**Effective hole mass among crystals of space group R-3m**

Question: which of 8 crystals of space group R-3m has an effective hole mass of 0.633 mₑ, within 0.040 mₑ? The effective hole mass is calculated with PBE in CP2K 2026.2, one candidate at a time. The crystal structures were relaxed beforehand with a different method, PBEsol.

Each candidate has a known band gap from earlier work. The values are these:

| candidate | band gap (eV) |
|---|---|
| Mg6ZnSe7 | 1.0 |
| Mg6ZnS7 | 1.9 |
| Mg3Zn2O5 | 2.8 |
| ZrSn3S8 | 0.6 |
| Y3In2N5 | 0.9 |
| CdPb3S4 | 0.5 |
| Mg6ZnO7 | 3.5 |
| Cs4MnAs2Cl12 | 1.8 |

The choice rests on earlier results for crystals of space group R-3m. In these, the band gap and the effective hole mass mostly rise together.

The first candidate is Mg6ZnO7. Its effective hole mass comes out at 1.508 mₑ. The result is above the target. So the next pick is Mg6ZnSe7, with a smaller band gap of 1.0 eV. It gives 0.618 mₑ. This is the crystal that was sought.